## Finding the biaxial strain in the (10-10) plane that gives Ga2AsP (P3m1) the wanted minimum direct gap

Calculations with HSE06@PBE in GPAW were used to determine the biaxial strain in the (10-10) plane for which Ga2AsP (P3m1) reaches a minimum direct gap of 1.260 eV, within 0.020 eV. All structures were relaxed with PBEsol before these calculations. Calculations are available only at -3, -2, -1 and 0 %, so the answer is limited to these settings.

Starting at 0 %, we obtain 1.616 eV. With the first run at an extreme setting giving too high a value, there was only one way to go, and −1 % was run next, giving 1.527 eV. Since the value moved toward the target without reaching it, we went on to −3 %, which yields 1.262 eV. The target is reached at −3 %, with a value of 1.262 eV, after three runs.

Taken together, the runs described above are shown in the table below in the sequence in which they were done.

```
strain (%)	minimum direct gap (eV)
0	1.616
-1	1.527
-3	1.262
```